For InP (zinc blende), the share of In replaced by B is to be found at which the Young's modulus equals 93 GPa to within 4 GPa. The question is answered by calculations with PET-OMAD-S, using UPET 0.3.1. No settings other than 0, 25, 50, 75 and 100 % were considered in the calculations.

A first run is made at 50 %. It gives 146 GPa. The value is too high. Since one run does not show which way to go, a second run is made at 100 %. It gives 313 GPa. A straight line through the last two runs reaches the target at about 34 %. The nearest available setting is 25 %, which gives 102 GPa. The last step went the right way but not far enough, so 0 %, further on, is taken next. It gives 81 GPa. The closest result, 102 GPa, was obtained with 25 %, but it lies outside the tolerance, as does the result for the other neighbouring setting. Of the two settings, 0 % and 25 %, neither reaches 93 GPa, which lies between their results. Linear interpolation gives about 14 %.